### Biaxial strain in the (10-10) plane and the density of ScB2 (P6/mmm)

Calculations with PBEsol in the unnamed code are used to determine the biaxial strain in the (10-10) plane at which ScB2 (P6/mmm) has a density of 3.727 g/cm³, within 0.010 g/cm³. Runs can be carried out at -1.6, -0.8, 0, +0.8 and +1.6 %, and at no other settings.

A first calculation is made at -0.8 % and gives 3.803 g/cm³. Given that stretching a crystal usually lowers its density, and that the present value is too high, the setting +0.8 % follows. Its result is 3.697 g/cm³.

The last two runs, joined by a straight line, point to roughly +0.35 %. Since 0 % is the nearest setting available, it is calculated next and gives 3.749 g/cm³. The target 3.727 g/cm³ falls between the results for 0 % and +0.8 %, which are adjacent settings. Both miss the tolerance. Closest: 0 %, at 3.749 g/cm³. A straight line between the two results crosses the target near +0.34 %.